For MnO2 (Fd-3m), the pressure is sought at which the shortest interatomic distance comes to 1.892 Å (within 0.001 Å). The runs use PBEsol in the unnamed plane-wave code. The accessible settings are limited to -2, -1, 0, 0.3, 0.7 and 1.5 GPa.

Starting at 0 GPa, the result is 1.897 Å.

The result so far is too high. As pressure usually brings the atoms closer together, the search moves to 0.7 GPa, which yields 1.895 Å.

Drawing a straight line through the last two results puts the target near 1.75 GPa. The run at 1.5 GPa, the nearest setting, gives 1.893 Å.

The target 1.892 Å is met within the tolerance, and the search ends.

The table lists every run, in order of execution.

```
pressure (GPa)	shortest distance (Å)
0	1.897
0.7	1.895
1.5	1.893
```